For Fe (bcc), I want to know at which biaxial strain in the (001) plane the in-plane stress equals 2.12 GPa to within 0.40 GPa. I run LAMMPS 22 Jul 2025 with EAM at a series of settings to find out. I can only run calculations at the following settings: -2, -1, +1 and +2 %.

I started at -1 %, which gives -2.05 GPa. The value so far was too low. Since more stretching needs more tensile stress, I moved to +1 %, on the side this points to, and obtained 2.14 GPa. This is within the tolerance, so I stopped the search after two runs.